This section determines the pressure required for Mg2Pb (antifluorite) to reach a mean nearest-neighbour distance of 2.86 Å within 0.01 Å. All runs were performed in GPAW at the PBE+D3(BJ) level. Only the settings 0, 2, 4 and 6 GPa can be used for the runs.

Starting at 0 GPa gave 2.94 Å. Because pressure usually brings the atoms closer together, a result that is too high indicates on which side the next setting lies. 4 GPa was therefore run, giving 2.86 Å. This is within the tolerance of the target, and the search was ended after two runs.